**Finding the biaxial strain in the (001) plane at which Ge (diamond) attains a chosen mean nearest-neighbour distance**

Using PBE in VASP, I searched for the biaxial strain in the (001) plane at which the calculated mean nearest-neighbour distance of Ge (diamond) equals 2.486 Å to within 0.002 Å. Calculations can be carried out only at the following settings: -2.4, -1.2, 0, +1.2 and +2.4 %.

I began at +1.2 % and obtained 2.516 Å. It is known that stretching a crystal usually moves its atoms apart. As my value so far was too high, I moved to -1.2 %, where the calculation gave 2.491 Å. The last step moved in the right direction but not far enough, so I went on to -2.4 %, which gave 2.479 Å. Neither -2.4 % nor -1.2 % brought the result within the tolerance, although these adjacent settings bracket the target of 2.486 Å. The best of the two is -1.2 %, at 2.491 Å. By linear interpolation, the target would be met at approximately -1.7 %.